The search described here concerns the biaxial strain in the (10-10) plane at which the mean nearest-neighbour distance of FeNiPdPt (R3m) attains 2.534 Å, allowing a deviation of 0.003 Å. It relies on calculations with EAM, run in LAMMPS. For this purpose, computations are limited to the values -2, -1, 0, +1 and +2 %.

At 0 %, the first run produces a value of 2.559 Å. The result so far is too high. The relation that stretching a crystal usually moves its atoms apart determines the side on which the search continues, and the calculation at -2 % yields 2.509 Å. According to a linear estimate from the last two runs, the target lies at about -1.0 %. The calculation is carried out at -1 %, the nearest available setting, and produces 2.533 Å. This value lies within the tolerance, and the search concludes.